**The elastic constant C11 of crystals that contain gallium and the choice of a suitable crystal**

Using PET-OMat-S+D3(BJ) in UPET, the elastic constant C11 is calculated for one candidate after another, in order to find which of 10 crystals that contain gallium reaches 281.24 GPa within 8.00 GPa. The values of volume per atom from earlier calculations are collected in the following table.

| candidate | structure | volume per atom (Å³) |
|---|---|---|
| Ga4In3Sb7 | R3m | 31.5 |
| Ga4TeSe3 | P3m1 | 25.8 |
| AlGa4As3P2 | R3m | 21.8 |
| Ga2S3 | P-3m1 | 18.7 |
| Ga2TeS | R3m | 25.7 |
| Ga3In2N5 | R3m | 13.2 |
| Ga4In4Sb4AsP3 | P3m1 | 27.5 |
| LiGaC | half-Heusler | 9.9 |
| Al2GaSbP2 | I-4m2 | 22.9 |
| AlGaIn2P4 | P-4m2 | 22.7 |

Among crystals that contain gallium, the elastic constant C11 has in earlier results mostly fallen as the volume per atom rises, and the search is guided accordingly.

The search begins with Ga2S3. Its elastic constant C11 is calculated to be 153.38 GPa. Since the value is too low, a candidate with a smaller volume per atom is chosen, namely LiGaC (9.9 Å³). The calculation gives 331.40 GPa. The last two results, joined by a straight line, point to a volume per atom of about 12.4 Å³. The nearest candidate left is Ga3In2N5 (13.2 Å³), which gives 265.25 GPa. The search therefore ends without a match. On the evidence of the results so far and the rule that guided the search, the wanted crystal should have a volume per atom between 9.9 Å³ and 13.2 Å³, yet none of the untried candidates falls within that interval. The closest value obtained was that of Ga3In2N5, at 265.25 GPa.